At which pressure does the mean nearest-neighbour distance of InP (zinc blende) reach 2.5329 Å, within 0.0020 Å? Calculations with PBEsol+SOC in VASP answer this. Calculations can only be carried out at the following settings: 0, 1, 2 and 3 GPa.

We start at 0 GPa. The result is 2.5446 Å. The value so far is too high. Since pressure usually brings the atoms closer together, the next setting to try is 2 GPa, which gives 2.5210 Å.

From a straight line through the two latest points, the target should be near 1.0 GPa. At 1 GPa, the nearest possible setting, we get 2.5324 Å. This meets the target of 2.5329 Å within the tolerance, and the search ends.